Among 8 crystals of space group R3m, we want one with a Fermi velocity of 10.6 ×10⁵ m/s, give or take 0.1 ×10⁵ m/s. The calculations use PW91 in GPAW 26.7.0 and treat one candidate per run. Before these calculations, the structures had been relaxed with PBE. The following table gives the known mean atomic mass of each candidate.

| candidate | mean atomic mass (u) |
|---|---|
| LuScBiSb | 137.7 |
| CdCuS2 | 60.0 |
| TaMoN | 97.0 |
| HgSnTeS | 119.7 |
| TiMoN | 52.6 |
| MgRuP2 | 46.8 |
| In2Au | 142.2 |
| MgRuSb2 | 92.2 |

Among crystals of space group R3m, a higher mean atomic mass has mostly gone with a higher Fermi velocity in earlier results, and the search uses this to choose the next candidate. First up is CdCuS2, with a result of 3.6 ×10⁵ m/s. The result is below the target. We move to a crystal with a higher mean atomic mass, In2Au at 142.2 u, and obtain 10.6 ×10⁵ m/s. Since this matches 10.6 ×10⁵ m/s within the tolerance, the search ends with this crystal.